The band gap of 14 crystals that contain yttrium is calculated one candidate at a time, with LDA in GPAW, until one comes within 0.200 eV of 2.765 eV. These calculations used structures relaxed in advance with PBEsol.

For each candidate, the mean atomic mass is known in advance. The values are:

```
candidate     structure  mean atomic mass (u)
Y2MoGeS8          I-4m2                 50.24
Y2GaInO6          P-6m2                 45.83
YSc3O6               R3                 31.98
Y6AlGaCd2S14         P3                 54.33
YScInN3            P3m1                 48.45
YAl2GaO6             Cm                 30.86
YAl3O6               R3                 26.58
YVO4           I4_1/amd                 33.97
Y2CdSe4          spinel                 86.59
LaLu2YB16            Pm                 37.54
Y2Sc2InN5          C2/m                 45.26
YVAs2            P4/mmm                 72.42
YScInN3            Imm2                 48.45
Y2ScAlO6            R-3                 34.57
```

Previous results for crystals that contain yttrium show mean atomic mass and band gap varying in opposite directions in most cases, those with a higher mean atomic mass having a smaller band gap. This was used to direct the search.

For the first candidate, Y2Sc2InN5, the band gap comes out as 0.698 eV. This result is too low, so a crystal with a lower mean atomic mass is taken next: YAl3O6, with 26.58 u. It gives 5.003 eV. A linear estimate based on the two most recent results suggests a mean atomic mass near 36.29 u. Calculated next is LaLu2YB16, the nearest remaining at 37.54 u, giving 0.000 eV. The straight line through the two latest results indicates a mean atomic mass of about 31.48 u. Among those left, YSc3O6, at 31.98 u, is nearest. It yields 4.207 eV. A linear estimate from the last two results places the target near a mean atomic mass of 33.89 u. The closest remaining candidate is YVO4 (33.97 u), which gives 2.708 eV. This crystal is therefore the one sought.